# Which of the crystals that contain cobalt has the required maximum zone-centre phonon frequency without LO shift

We seek, among 15 crystals that contain cobalt, a crystal whose maximum zone-centre phonon frequency without LO shift is 354 cm⁻¹ to within 10 cm⁻¹. Each candidate is calculated in turn using PET-OMat-S in UPET.

Each candidate's mean atomic mass, known in advance, is given below.

\begin{tabular}{lr}
\hline
candidate & mean atomic mass (u) \\
\hline
Mn3Al2Co6Sb (P-3m1) & 58 \\
Al5CoNi2Rh2 (C2/m) & 52 \\
GaCo3SnS2 (R-3m) & 61 \\
VCr5Co4 (P4/mmm) & 55 \\
TiCo (CsCl type) & 53 \\
CoNiPd (I4mm) & 75 \\
MnCoPd3Pt3 (P-4m2) & 127 \\
V2CoIrSi8 (R3m) & 48 \\
InCoCu2 (P4mm) & 75 \\
Co2PtO4 (Imma) & 54 \\
CoNi2Cu (R-3m) & 60 \\
Ti4CoIr7 (C2/m) & 133 \\
Co2As (P4/nmm) & 64 \\
MnCo2RuPb2 (P-3m1) & 115 \\
FeCo2NiB2 (Fmm2) & 42 \\
\hline
\end{tabular}

In earlier results for crystals that contain cobalt, crystals with a higher mean atomic mass mostly have a lower maximum zone-centre phonon frequency without LO shift. This rule, which applies to crystals that contain cobalt, directs the search.

The first run concerns V2CoIrSi8 and gives 392 cm⁻¹.

This result is too high. A crystal with a higher mean atomic mass is tried next. That is Mn3Al2Co6Sb, with a mean atomic mass of 58 u. It gives 340 cm⁻¹.

A straight line through the last two results puts the target at a mean atomic mass of about 55 u. Of the remaining candidates, VCr5Co4 comes nearest (55 u). It gives 295 cm⁻¹.

VCr5Co4 does not follow the expected trend, and its result lies further from the target. Factors other than the mean atomic mass play a part. We continue. We are below the target and move to a lower mean atomic mass: Al5CoNi2Rh2, at 52 u, yields 358 cm⁻¹.

This crystal is the one sought, and the search ends.